The runs below search 12 crystals of space group P3m1 for one with a minimum direct gap of 0.787 eV, within 0.100 eV. Candidates are taken in turn, and each is calculated with G0W0@PBEsol in VASP 6.6.1. The geometries come from an earlier relaxation with r2SCAN and were kept as they were for the present calculations.

Each candidate's mean atomic mass was already known, and these values are collected below.

| candidate | mean atomic mass (u) |
|---|---|
| Zn4Te2SeS | 78 |
| AlInAs2 | 73 |
| Zn4SeS3 | 55 |
| GaAlAs2 | 62 |
| AlInP2 | 51 |
| SiGe | 50 |
| InAlN2 | 42 |
| MgPbS2 | 74 |
| Zn3BeS4 | 42 |
| Cd3HgSe2S2 | 95 |
| SiC5 | 15 |
| GeC | 42 |

Among crystals of space group P3m1, earlier results indicate that a higher mean atomic mass mostly goes with a smaller minimum direct gap, so the search was steered by the mean atomic mass of each candidate.

The first candidate is Zn3BeS4, which gives 3.812 eV. Being above the target, this calls for a higher mean atomic mass. The next candidate is therefore Cd3HgSe2S2, whose mean atomic mass of 95 u leads to 0.755 eV. That result matches the target of 0.787 eV, so this crystal is the one that was sought.